Find which of 11 crystals that contain niobium has a formation energy within 0.03 eV/atom of -2.24 eV/atom. Each candidate is calculated in turn, using MACE-MPA-0 in MACE 0.3.16.

From earlier calculations, the mean nearest-neighbour distances of the candidates are as follows.

| candidate | structure | mean nearest-neighbour distance (Å) |
|---|---|---|
| TaNb2CN2 | C2/m | 2.2050 |
| ZrNb3N4 | Pm-3m | 2.2481 |
| TiNbN2 | P-3m1 | 2.1623 |
| NbCuSe3 | C2/m | 2.3966 |
| NbCrSi | P-62m | 2.4791 |
| Zr3Ti4NbSi8 | Pmm2 | 2.6214 |
| NbAlPb2O6 | Pmm2 | 2.0346 |
| NbFeS4 | Cmmm | 2.2712 |
| Nb4WC2N3 | P-6m2 | 2.2190 |
| TiTaNbRu3 | P4mm | 2.6827 |
| Nb5CN4 | R-3m | 2.2134 |

For crystals that contain niobium, earlier results show the formation energy is mostly higher where the mean nearest-neighbour distance is larger. That points the way.

The first candidate is Nb4WC2N3. Its formation energy comes out at -0.68 eV/atom. The value is too high. Moving to a smaller mean nearest-neighbour distance, NbAlPb2O6 (2.0346 Å) gives -2.24 eV/atom. We have found the crystal matching -2.24 eV/atom, after two runs.